# Strain along [11-20] under uniaxial stress and the product of resistivity and mean free path of NbB2 (P6/mmm)

Target: a product of resistivity and mean free path of 6.070 ×10⁻¹⁶ Ω m² for NbB2 (P6/mmm), within 0.020 ×10⁻¹⁶ Ω m². Variable: strain along [11-20] under uniaxial stress. Method: PBEsol in the unnamed plane-wave code. Runs can be made only at -2, -1, 0, +1 and +2 %. Settings in between cannot be run.

Start at +1 %. Result: 6.154 ×10⁻¹⁶ Ω m². Too high. A single run cannot tell which way to go. The next run is at +2 %: 6.337 ×10⁻¹⁶ Ω m².

The last change made things worse. Going the other way, the run at 0 % gives 6.062 ×10⁻¹⁶ Ω m². The target was 6.070 ×10⁻¹⁶ Ω m². This result is within the tolerance, so the search ends.